The target is an effective electron mass of 1.4 mₑ, within 0.1 mₑ, among 12 crystals that contain zirconium. The effective electron mass is obtained for one candidate at a time from mBJ calculations in VASP. All values refer to crystal structures that had been relaxed with PBEsol in an earlier step. The following table lists the minimum direct gap of the candidates, taken from earlier calculations.

| candidate | structure | minimum direct gap (eV) |
|---|---|---|
| SrZrAl2O6 | I-42m | 3.88 |
| Zr2GeO6 | C2 | 5.52 |
| ZrTiGe2O6 | I4mm | 3.27 |
| Sr3ZrTi2O9 | P-3m1 | 3.44 |
| Zr2NiPtSn2 | R3m | 1.11 |
| ZrHfTiGeO8 | I-4 | 4.40 |
| ZrGe3O8 | C2/m | 3.71 |
| KZr2BiO6 | P4/mmm | 3.83 |
| SrZr2PbO6 | I-42m | 4.29 |
| ZrSnPb2O6 | P4/mmm | 3.51 |
| ZrSnO4 | C2 | 4.60 |
| ZrHfPb2O6 | P4mm | 3.73 |

The choice is guided by earlier results for crystals that contain zirconium, in which those with a larger minimum direct gap mostly also have a larger effective electron mass.

The first candidate is ZrHfTiGeO8, whose effective electron mass comes out as 3.3 mₑ.

The result lies above the target. Moving to a smaller minimum direct gap, the next candidate is Zr2NiPtSn2, at 1.11 eV, and it gives 0.9 mₑ.

This is too low, so a crystal with a larger minimum direct gap is taken next: ZrTiGe2O6, whose minimum direct gap is 3.27 eV. It gives 0.5 mₑ.

The result for ZrTiGe2O6 does not follow the rule of thumb, as it moved away from the target. The minimum direct gap is therefore not all that matters, and the search is continued. Since the value is too low, a candidate with a larger minimum direct gap follows, namely SrZrAl2O6 with 3.88 eV. The calculation gives 1.4 mₑ.

The search is complete, since this crystal meets the target, 1.4 mₑ.